This section describes a search among 8 crystals that contain sulfur for one whose effective hole mass equals 0.74 mₑ, within 0.02 mₑ. Each candidate is calculated individually with PBEsol in GPAW 26.7.0. Prior to these calculations, all structures were relaxed with r2SCAN+D3(BJ).

The table below lists the previously calculated minimum direct gap for each of the candidates.

```
candidate,structure,minimum direct gap (eV)
Mo3TeSeS4,Cm,1.414
Pt2SnSe4S2,C2,0.717
Mo4Se7S,Cm,1.322
GaInS2,R3m,0.949
Ga2In2Se3S,P3m1,0.609
Ga3In5S8,P3m1,0.864
MoS2,R3m,1.683
Hf3SeS5,R3,1.378
```

Previous calculations on crystals that contain sulfur show a tendency for the effective hole mass to be larger when the minimum direct gap is larger. This tendency informs the choice of the next candidate.

For Ga3In5S8, the first crystal considered, the calculation gives 0.68 mₑ. Being below the target, this result points to a crystal with a larger minimum direct gap. GaInS2, whose minimum direct gap is 0.949 eV, gives 0.33 mₑ. For GaInS2, the value departs from the target rather than approaching it. This indicates that other factors besides the minimum direct gap play a role. The search goes on. As the result is too low, a candidate with a larger minimum direct gap is taken next. For MoS2 (1.683 eV), the calculation gives 0.74 mₑ. With this result the search is complete after three runs. The crystal matches 0.74 mₑ within the tolerance.